We look for the biaxial strain in the (001) plane at which Si3GeC2 (Imm2) has a volume per atom of 12.7 Å³. A difference of 0.1 Å³ is allowed. The runs use PBEsol in Quantum ESPRESSO 7.5. The available settings are -4.5, -3, -1.5 and 0 %. Runs at any other setting are not possible.

We start at 0 %. The result is 12.9 Å³. From physics we know that stretching a crystal usually gives it more volume. The current value is too high, so we move to -3 %. The result is 12.4 Å³. A linear estimate puts the target at about -1.2 %. We choose the nearest setting, -1.5 %. The run gives 12.7 Å³. The value matches 12.7 Å³ within the tolerance, and no further run is needed.